This search looks for a crystal with a mean nearest-neighbour distance of 2.05 Å, within 0.01 Å, among 10 crystals that contain nitrogen. Each candidate is calculated separately with PET-OMat-S as implemented in UPET 0.3.1. The table below gives the known mean atomic mass of every candidate.

```
candidate	mean atomic mass (u)
TiNbV2N4 (P3m1)	37.34
YSc2AlN4 (Pmmm)	32.73
HfCr2CN2 (I4/mmm)	53.75
AlInAsN (R3m)	57.68
HfNbN2 (C2/m)	74.85
Pd4SnN4 (P-43m)	66.71
ZrCdSbN (P3m1)	84.85
Zn2SiGeN4 (Pc)	35.94
CaSnN2 (R-3m)	46.70
Hf4TiCrN6 (Cmmm)	74.82
```

Among crystals that contain nitrogen, a higher mean atomic mass has in earlier results mostly gone with a larger mean nearest-neighbour distance, and the choice is made accordingly. HfNbN2 is calculated first. Its mean nearest-neighbour distance is 2.23 Å. As the result lies above the target, CaSnN2 is chosen next for its lower mean atomic mass of 46.70 u. It yields 2.05 Å. The result agrees with the target of 2.05 Å within the tolerance, and this crystal is therefore the one that was sought.